The target is a uniaxial stress of 1.2 GPa for AlInP2 (P-4m2), with a tolerance of 0.1 GPa. The setting varied is strain along [110] under uniaxial stress. Each run is a PBEsol calculation in Quantum ESPRESSO 7.5. The settings that can be computed are -1.6, -0.8, +0.8 and +1.6 %.

The first calculation is done at -1.6 %. It gives -1.1 GPa. The value so far is too low. It is known that more stretching needs more tensile stress. The next setting is therefore +0.8 %. It gives 0.6 GPa.

A linear estimate from the last two runs puts the target near +1.65 %. The run is made at +1.6 %, the closest available setting. The result is 1.2 GPa. This is within the tolerance of the target. The search ends.